Among 10 crystals that contain magnesium, the task is to identify a crystal whose formation energy equals -0.6023 eV/atom within 0.0900 eV/atom. Each candidate in turn is calculated with MACE-MPA-0 in MACE 0.3.16.

The following table collects the mean nearest-neighbour distance of every candidate, taken from earlier calculations.

| candidate | structure | mean nearest-neighbour distance (Å) |
|---|---|---|
| Mg2Cu4SiSn | P-3m1 | 2.47 |
| Mg2Cu3O5 | I-4m2 | 1.98 |
| MgZnO2 | Ima2 | 1.99 |
| Mg2TiSnO6 | R3 | 1.99 |
| MgZnSe2 | R3m | 2.52 |
| MgNiTe2 | P-4m2 | 2.59 |
| Mg4TiSiO8 | F-43m | 1.85 |
| MgAu2SiSe3S | Cm | 2.33 |
| MgHgTeSe | P3m1 | 2.69 |
| Mg3HgO4 | Cmmm | 2.15 |

The choice was guided by a trend seen in earlier results for crystals that contain magnesium, namely that a larger mean nearest-neighbour distance mostly comes with a higher formation energy. The first calculation is made for MgZnO2 and gives -2.1632 eV/atom. The value falls short of the target, and the search therefore moves to a larger mean nearest-neighbour distance. For MgZnSe2, with a mean nearest-neighbour distance of 2.52 Å, the result is -0.9800 eV/atom. By a linear estimate from the last two runs, the target lies at a mean nearest-neighbour distance of about 2.69 Å. The calculation for the nearest remaining candidate, MgHgTeSe with 2.69 Å, gives -0.6021 eV/atom. With this result the search is complete: this crystal is the one that was looked for, and it took three runs to find it.